Among 16 crystals of space group R3m, we look for one whose minimum direct gap is 1.520 eV, give or take 0.100 eV, using rev-vdW-DF2 in Quantum ESPRESSO 7.5 to calculate one candidate after another. Earlier calculations give the mean nearest-neighbour distance of each candidate, as listed below.

<table>
<tr><th>candidate</th><th>mean nearest-neighbour distance (Å)</th></tr>
<tr><td>AlGaO3</td><td>1.8583</td></tr>
<tr><td>SrPbSbI</td><td>3.1968</td></tr>
<tr><td>NaPO3</td><td>1.6616</td></tr>
<tr><td>InSe</td><td>2.6707</td></tr>
<tr><td>BiSbS3</td><td>2.7551</td></tr>
<tr><td>AlBN2</td><td>1.6491</td></tr>
<tr><td>SiPbSbAs</td><td>2.5318</td></tr>
<tr><td>Ga2AsBr</td><td>2.5617</td></tr>
<tr><td>ScBN2</td><td>1.7057</td></tr>
<tr><td>WSeS</td><td>2.4603</td></tr>
<tr><td>ScSbSe3</td><td>2.7283</td></tr>
<tr><td>Al2SeS</td><td>2.3962</td></tr>
<tr><td>BP</td><td>1.8553</td></tr>
<tr><td>ZnPbS2</td><td>2.4663</td></tr>
<tr><td>GeSe</td><td>2.6711</td></tr>
<tr><td>BN</td><td>1.4502</td></tr>
</table>

Among crystals of space group R3m, a larger mean nearest-neighbour distance has mostly gone with a smaller minimum direct gap in earlier results, and the search uses this to pick candidates. First up is AlBN2, which gives 4.011 eV. The value is above the target, so the next choice is InSe, with a larger mean nearest-neighbour distance of 2.6707 Å, and it gives 0.162 eV. A straight-line estimate from the last two runs calls for a mean nearest-neighbour distance of around 2.3103 Å. Next comes Al2SeS, the nearest remaining candidate at 2.3962 Å, which gives 2.304 eV. The last two results, taken along a straight line, suggest a mean nearest-neighbour distance of about 2.4967 Å. Among the remaining candidates, ZnPbS2 with 2.4663 Å lies closest. Its result is 1.582 eV. That matches the target of 1.520 eV within the tolerance, so the search ends with this crystal.